# Screening crystals that contain oxygen by band gap

The goal is a band gap of 7.699 eV, within 0.200 eV. There are 9 crystals that contain oxygen to choose from, and each is calculated with PBE0 in Quantum ESPRESSO 7.5 only when needed. The crystal structures were relaxed beforehand with r2SCAN, a different method from the one used for these values.

The following table gives the mean atomic mass, which is known in advance for all candidates:

```
candidate   structure  mean atomic mass (u)
TiSiN2O            Cc                 23.99
NaLa2FeO6         R-3                 45.26
ZrSi2O6            C2                 27.04
Ti2N2O         Cmc2_1                 27.95
HfSi2O6            C2                 36.74
TiSi2O6            C2                 22.23
KCdCO3F         P-6m2                 32.93
LiLaV2O7        I-4m2                 32.70
LaTiNO2    I2_12_12_1                 46.56
```

In earlier results for crystals that contain oxygen, crystals with a higher mean atomic mass mostly show a smaller band gap. That is the rule used here to select candidates.

As a first candidate, NaLa2FeO6 gives 3.518 eV. With the value below the target, ZrSi2O6 is chosen for its lower mean atomic mass of 27.04 u. It yields 7.717 eV. Since the result lies within the tolerance, the search is over and this crystal is the one sought.